The aim was to find which of 9 crystals that contain zirconium had a band gap of 5.3 eV, within 0.2 eV. The band gap was calculated for one candidate at a time with HSE06 in the unnamed code.

The table below lists the volume per atom of the candidates, taken from earlier calculations.

```
candidate  structure  volume per atom (Å³)
Ba2ZrSnO6      Fm-3m                 14.34
BaZrAl2O6        R32                 10.77
ZrNi2Si2      I4/mmm                 13.50
Zr3SnO8        I-42m                 11.28
ZrTi2O          Cmmm                 14.63
CaZrAl2O6        R32                  9.79
SrZrAl2O6        R32                 10.17
Zr2N            Pnnm                 15.93
ZrTi2N          Cmmm                 14.98
```

Candidates were chosen using a trend seen in earlier results for crystals that contain zirconium, where a larger volume per atom mostly came with a smaller band gap.

1. First, ZrTi2N was calculated, giving 0.0 eV.
2. Since the value was too low, BaZrAl2O6 was calculated next, as its volume per atom of 10.77 Å³ was smaller. The result was 4.6 eV.
3. A straight line through the last two results put the target at a volume per atom of about 10.13 Å³. Of the crystals left, SrZrAl2O6 came nearest (10.17 Å³), and it gave 5.1 eV.

This crystal met the target of 5.3 eV and was therefore the one sought.